## Locating the share of Zn replaced by Mg that gives Zn3Hg2Te3S2 (Cm) a chosen lattice parameter b

The aim is to find the share of Zn replaced by Mg at which the lattice parameter b of Zn3Hg2Te3S2 (Cm) reaches 4.38 Å, to within 0.01 Å. Calculations with SevenNet-l3i5+D3(BJ) in SevenNet are used for this. No settings other than 0, 33.3, 50, 83.3 and 100 % are available for calculation.

The first run, at 83.3 %, gives 4.35 Å.
This lies below the target, and one point gives no direction. A second run at 50 % returns 4.31 Å.
The last step went the wrong way, so the next run is at 100 %, on the other side. It gives 4.38 Å.
The result is close enough to the target, and no further runs are needed.